Calculations with r2SCAN in the unnamed code are made one candidate at a time to find which of 10 crystals that contain nitrogen has an elastic constant C44 of 53.6 GPa, within 5.0 GPa. Values of formation energy for all candidates are available from previous calculations:

| candidate | structure | formation energy (eV/atom) |
|---|---|---|
| TaMo2N3 | P-62m | −0.72 |
| HfNb3C2N2 | P-6m2 | −1.10 |
| HfTi2TaN4 | I-4m2 | −1.70 |
| Zr3InN4 | Pm-3m | −1.32 |
| GaIn5N6 | P31m | −0.18 |
| ZrHfTi2N4 | P4mm | −1.89 |
| AlGaIn4N6 | P3m1 | −0.36 |
| ZrHf3N4 | Pm-3m | −1.89 |
| TaN | WC type | −1.33 |
| Ta2WN3 | R32 | −0.95 |

The choice of candidates follows a trend seen in earlier results for crystals that contain nitrogen, where a higher formation energy mostly goes with a lower elastic constant C44. The first candidate is Zr3InN4, with a calculated elastic constant C44 of 96.7 GPa. This is above the target, so the next candidate has a higher formation energy: Ta2WN3, with a formation energy of −0.95 eV/atom. It gives 186.2 GPa. For Ta2WN3, the result departed from the target, in contrast to the expected trend. This shows that the formation energy alone does not decide the result. The search continues. Since the value exceeds the target, a crystal with a higher formation energy is chosen next. This is GaIn5N6, at −0.18 eV/atom, which gives 56.7 GPa. This crystal therefore meets the criterion, and the search stops after three runs.